Finding the right strain along [001] under uniaxial stress for a chosen volume per atom in AlRu (CsCl type)

At which strain along [001] under uniaxial stress does the volume per atom of AlRu (CsCl type) reach 13.133 Å³, within 0.009 Å³? Calculations with r2SCAN in the unnamed code can answer this. Runs were possible at a fixed set of settings only. These were -3.6, -2.4, -1.2 and 0 %.

A first calculation at 0 % gives 13.255 Å³. The current value is too high. Here the physics helps, since stretching a crystal usually gives it more volume. The next setting is therefore -1.2 %. It gives 13.196 Å³. Fitting a straight line to the last two runs gives about -2.5 %. So the next run is at -2.4 %. It gives 13.137 Å³. That is within the tolerance, and the search ends.